Finding a target band gap among films that contain zinc

Question for this entry: which of the 10 films that contain zinc reaches a band gap of 2.752 eV (within 0.060 eV)? Each candidate gets its own PBEsol calculation in VASP. Earlier calculations give the following mean nearest-neighbour distances for the candidates:

| candidate | crystal structure | film | mean nearest-neighbour distance (Å) |
|---|---|---|---|
| Sr3Zn2S5(001) | – | 15 Å, Zn at the surface | 2.658 |
| ZnCdHgTe3(010) | Imm2 | 6.7 Å | 2.695 |
| ZnSe(11-20) | wurtzite | 4.0 Å | 2.365 |
| ZnO(001) | rock salt | 12.8 Å | 2.127 |
| Zn2Pb3Bi5(110) | – | 12 Å, Zn at the surface | 3.231 |
| Ca2ZnHg(110) | – | 10 Å, Zn at the surface | 3.080 |
| Mg2Zn(001) | – | 14 Å, Mg at the surface | 2.764 |
| MgZnAl2Pt4(001) | – | 10 Å, Zn at the surface | 2.548 |
| Rb2BaZn6Sn6(100) | – | 7 Å, Rb at the surface | 2.877 |
| ZnCd2SeS2(010) | Imm2 | 6.1 Å | 2.392 |

Earlier results for films that contain zinc show that those with a larger mean nearest-neighbour distance mostly have a smaller band gap. I use this to choose the next candidate.

I started with Ca2ZnHg(110) and got 0.000 eV. That is too low, so next is a crystal with a smaller mean nearest-neighbour distance: ZnSe(11-20), at 2.365 Å. It gives 2.765 eV. Good enough: this crystal meets the target, and it took two runs.